Target: a minimum direct gap of 1.087 eV for CuBiSeO (P4/nmm), within 0.020 eV. Setting: pressure. Method: r2SCAN in VASP. Calculations are available only at 0, 2.5, 5, 7.5 and 10 GPa.

The first run, at 2.5 GPa, gives 0.772 eV. The value lies below the target. A second run, at 0 GPa, gives 0.631 eV and shows the direction.

The last two runs suggest, by a straight line, about 8.1 GPa. The closest setting we can use is 7.5 GPa. It yields 1.003 eV. A straight line through the last two runs reaches the target at about 9.2 GPa. The nearest available setting is 10 GPa. It gives 1.097 eV. The result lies within the tolerance. The search ends after four runs.

The table below lists all runs in the order in which they were made.

| pressure (GPa) | minimum direct gap (eV) |
|---|---|
| 2.5 | 0.772 |
| 0 | 0.631 |
| 7.5 | 1.003 |
| 10 | 1.097 |